The question is which share of In replaced by Al gives In2BAs2P (I-4m2) a band gap of 0.844 eV, within 0.040 eV. It is answered by calculations with PBE, carried out in VASP. Calculations are available only at the following settings: 0, 50, 75 and 100 %.

The first setting tried is 75 %, and the value there is 0.737 eV.

Too low so far. To find out which way to move, a second run is made at 50 %, and it yields 0.496 eV.

This is further from the target than before, so 100 %, in the opposite direction, is tried next. It gives 0.832 eV.

As this falls within the tolerance, the search is complete.